Which strain along [0001] under uniaxial stress gives WC (WC type) a uniaxial stress of -22.76 GPa within 2.00 GPa? Calculations with PBE in VASP 6.6.1 answer this. The accessible settings are limited to -2.4, -1.2, +1.2 and +2.4 %.

The search begins at -1.2 %, with a result of -10.87 GPa. The search moves to -2.4 %, because the value is too high and more stretching needs more tensile stress. The result there is -22.25 GPa. This is within the tolerance, so the search ends after two runs.